The task is to find the biaxial strain in the (110) plane that brings the volume per atom of Rb2Se (antifluorite) to 45.47 Å³, within 0.06 Å³. Each run is a PBE calculation in VASP 6.6.1. Runs are available only at 0, +0.8, +1.6 and +2.4 %.

First run: at 0 %, the result is 44.63 Å³. At this point the value is too low. A known fact helps here: stretching a crystal usually gives it more volume. It points the search toward +0.8 %. The value for +0.8 % is 45.04 Å³. The last two runs define a straight line. That line hits the target at roughly +1.64 %. The run at +1.6 %, the nearest setting, gives 45.45 Å³. The result is close enough to 45.47 Å³. The search is complete after three runs.